At what strain along [110] under uniaxial stress does LuYCo4 (F-43m) reach a density of 9.238 g/cm³, to within 0.004 g/cm³? Calculations with PBE in VASP 6.6.1 answer this. The runs are restricted to -2, -1, 0, +1 and +2 %. No other settings can be used.

The search begins with a run at 0 %, giving 9.216 g/cm³. So far the result is too low, and we know that stretching a crystal usually lowers its density. That points to -2 % as the next setting. It gives 9.257 g/cm³. From a straight line through the last two runs, the target should lie near -1.1 %. A run at -1 %, the nearest setting on offer, gives 9.236 g/cm³. The result lies within the tolerance, which ends the search after three runs.